Take Al2O3 (C2/m). Which thickness of a film with (001) faces gives it a surface energy of 1.131 J/m², to within 0.030 J/m²? We'll find out by running PBEsol in Quantum ESPRESSO 7.5. Runs are possible at 5.5, 10.9, 16.4 and 21.9 Å. That's the full list.

At 21.9 Å, the result is 1.672 J/m². That's our starting point. Too high at the extreme setting. So we can drop that end and look only the other way. 10.9 Å is next. The result is 1.658 J/m².

Right direction, too small a step. Next is 5.5 Å. Result: 1.132 J/m². That does it. The value at 5.5 Å is 1.132 J/m², within range of 1.131 J/m².